### Selection of crystals of space group Cmmm by net spin moment per atom

The aim is to identify, among 11 crystals of space group Cmmm, a crystal with a net spin moment per atom within 0.070 μB of 1.972 μB. The net spin moment per atom is obtained with PBE in FLEUR MaX-R8.1 for a single candidate at a time.

The density of states near the Fermi level of each candidate, known from earlier calculations, is listed in the table below.

| candidate | DOS within 0.2 eV of the Fermi level (states/eV per atom) |
|---|---|
| MnCrO4 | 0.30 |
| MnPtO4 | 0.31 |
| Fe4PdPt3 | 0.66 |
| FeNi2 | 0.82 |
| Fe7Ni | 1.00 |
| VCrO4 | 0.36 |
| MnFe7 | 1.01 |
| Al3CoNi2 | 0.58 |
| Fe5Ni3 | 0.81 |
| FeRu | 1.28 |
| Co2NiPt | 1.13 |

Among crystals of space group Cmmm, a higher density of states near the Fermi level has generally gone together with a larger net spin moment per atom in earlier results, and the search makes use of this.

The search begins with VCrO4. Its net spin moment per atom is calculated to be 0.500 μB. Since the value is too low, MnFe7 is calculated next, its density of states near the Fermi level (1.01 states/eV per atom) being higher. The result is 1.999 μB. This crystal is the one sought, and the search concludes after two runs.